The target is a formation energy of -0.5844 eV/atom, with a tolerance of 0.0700 eV/atom. There are 11 crystals of space group P-6m2 that contain nitrogen to choose from. Each formation energy comes from a rev-vdW-DF2 calculation in Quantum ESPRESSO 7.5. The table below lists the volume per atom of each candidate. These values come from earlier calculations.

| candidate | volume per atom (Å³) |
|---|---|
| B3SbN4 | 11.3 |
| B4PN3 | 10.7 |
| B6SbN5 | 11.6 |
| Al2B2PN3 | 15.3 |
| GaB3PN3 | 13.6 |
| GaB3P2N2 | 13.8 |
| AlB3N4 | 10.8 |
| GaB5Sb3N3 | 15.6 |
| AlB3P2N2 | 13.5 |
| B6PN5 | 10.2 |
| InB3P2N2 | 15.2 |

For crystals of space group P-6m2 that contain nitrogen, earlier data link volume per atom and formation energy. A larger volume per atom mostly comes with a higher formation energy. The search follows this link.

The first candidate is InB3P2N2. Its formation energy comes out as 0.5433 eV/atom.

The result is above the target. The next candidate should have a smaller volume per atom. That is B6SbN5, at 11.6 Å³, which gives 0.6552 eV/atom.

The result for B6SbN5 moved away from the target, against the rule of thumb. So the volume per atom is not all that counts. The search goes on. Since the value is above the target, a crystal with a smaller volume per atom is chosen next. This is B6PN5, at 10.2 Å³, and it gives -0.5657 eV/atom.

The search is complete after three runs. This crystal meets the target.